A crystal with the target maximum zone-centre phonon frequency without LO shift among crystals of three elements

Among 11 crystals of three elements, I searched for one with a maximum zone-centre phonon frequency without LO shift of 625.29 cm⁻¹, to within 20.00 cm⁻¹, calculating candidates one by one with PET-OMat-S in UPET.

For reference, here is the volume per atom of every candidate from earlier calculations.

```
candidate                 volume per atom (Å³)
ZnHgAs (half-Heusler)                   23.322
Cu6PtIr (P-6m2)                         12.737
Ni3Ag4Mo (R3m)                          14.871
Mn2FeSn (Heusler)                       14.550
BaCrSb2 (I4/mmm)                        31.186
Mn2Fe2N (Cmmm)                          10.345
Pt6Si2Ge (P-6)                          15.190
Zr3Si3N8 (R3)                           12.046
WMoC (P3m1)                             12.632
YCoS3 (cubic perovskite)                17.919
Ti3AlCu2 (P4/mmm)                       14.981
```

I rely on a trend seen in earlier results for crystals of three elements: those with a larger volume per atom mostly have a lower maximum zone-centre phonon frequency without LO shift. Starting with ZnHgAs, I obtain a maximum zone-centre phonon frequency without LO shift of 79.72 cm⁻¹. The value falls short, so the next candidate is Mn2Fe2N, with the smaller volume per atom of 10.345 Å³. I get 642.82 cm⁻¹. I stopped here, since this crystal fits the target of 625.29 cm⁻¹.